Here we search for the biaxial strain in the (001) plane that gives Si3Ge (P-4m2) a minimum optical phonon frequency of 117.30 cm⁻¹, within 0.60 cm⁻¹. Each run is a calculation with PBE in VASP. We can only run the calculations at the following settings: -4.5, -3, -1.5 and 0 %. Values in between are not available.

At -1.5 %, the first calculation gives 121.41 cm⁻¹. Too high. To see which way the value moves, we need a second run, this time at 0 %. It gives 124.28 cm⁻¹. Following a straight line through the last two runs, the target should be at about -3.6 %. So we try -3 %, the nearest available setting, and get 116.96 cm⁻¹. This falls within the tolerance, so the search is finished.